Our question concerns Sc2Ge2Se2S3 (P3m1): which biaxial strain in the (0001) plane yields a mean nearest-neighbour distance of 2.673 Å within 0.001 Å? We proceed by running rVV10 calculations in VASP 6.6.1. Since calculations could be done at -1, -0.5, 0, +0.5 and +1 % only, the question must be answered among these values.

A first calculation at 0 % yields 2.678 Å. -0.5 % is the next choice: the value is too high, and stretching a crystal usually moves its atoms apart. It yields 2.673 Å. The result is therefore acceptable and no further runs are needed.